Finding the pressure that gives WMoO4 (Cm) a chosen density

The target is a density of 8.74 g/cm³ for WMoO4 (Cm), within 0.02 g/cm³. The setting to vary is the pressure. Each run uses PBE+D3(BJ) in VASP. The available settings are 0, 1, 2, 3 and 4 GPa. No others can be used.

We start at 0 GPa. The result is 8.30 g/cm³. The value so far is too low. We know that pressure raises the density. The next setting is therefore 1 GPa. It gives 8.44 g/cm³. From the last two runs, a straight line gives about 3.1 GPa. We take 3 GPa, the nearest setting. It returns 8.66 g/cm³. The linear estimate from the last two runs is about 3.7 GPa. We run the nearest setting, 4 GPa. The result is 8.75 g/cm³. The result is close enough to 8.74 g/cm³. No further run is needed.